The aim is to find the biaxial strain in the (001) plane at which Ba2Mn2BiSb3 (I4mm) has an in-plane stress of -0.8 GPa, within 0.1 GPa. Each run is a PET-OMat-S calculation in UPET. Only the settings -3, -1.5, +1.5 and +3 % are available for runs.

Run 1, at +1.5 %: 0.6 GPa. Value too high. The correction follows from the fact that more stretching needs more tensile stress, so -1.5 % is run next and gives -0.8 GPa. This is within the tolerance, and the search ends after two runs.